r2SCAN calculations in the unnamed plane-wave code, done one candidate at a time, are used to find which of 10 mercury-doped crystals has a change in volume per atom within 0.300 % of 1.353 %. The table below gives the distance to the site's neighbours for each candidate, taken from earlier calculations.

| candidate | crystal structure | defect | mean distance to neighbours (Å) |
|---|---|---|---|
| K2Ag2SiGeO6 | C2 | Hg-doped, cell of 36 atoms | 2.3213 |
| Ga4GeO8 | C2/m | Hg-doped, cell of 26 atoms | 2.2179 |
| ScGaO3 | Cm | Hg-doped, cell of 30 atoms | 2.3185 |
| CaCuP | P6_3/mmc | Hg-doped, cell of 24 atoms | 2.4935 |
| AlAgO2 | R-3m | Hg-doped, cell of 28 atoms | 2.2302 |
| VGaC2 | P3m1 | Hg-doped, cell of 32 atoms | 2.5653 |
| InS | Pnnm | Hg-doped, cell of 32 atoms | 2.6898 |
| Ga5As4P | Cm | Hg-doped, cell of 30 atoms | 2.5852 |
| ZnAg2SiS4 | Pc | Hg-doped, cell of 32 atoms | 2.5429 |
| Al2O3 | R-3c | Hg-doped, cell of 70 atoms | 2.1922 |

The choice is guided by earlier results for mercury-doped crystals, in which a larger distance to the site's neighbours mostly goes with a smaller change in volume per atom.

The first candidate is Hg-doped K2Ag2SiGeO6, and its change in volume per atom comes out as 1.754 %. This is too high, so we move to a crystal with a larger distance to the site's neighbours: Hg-doped CaCuP, with 2.4935 Å. It gives 3.149 %. Contrary to the rule of thumb, Hg-doped CaCuP takes us away from the target. More than the distance to the site's neighbours is at play, so the search continues. Because the last result is too high, the next choice is Hg-doped Ga5As4P, a crystal with a larger distance to the site's neighbours (2.5852 Å). It gives 1.315 %. This crystal meets the target within the tolerance, and no further candidates need to be checked.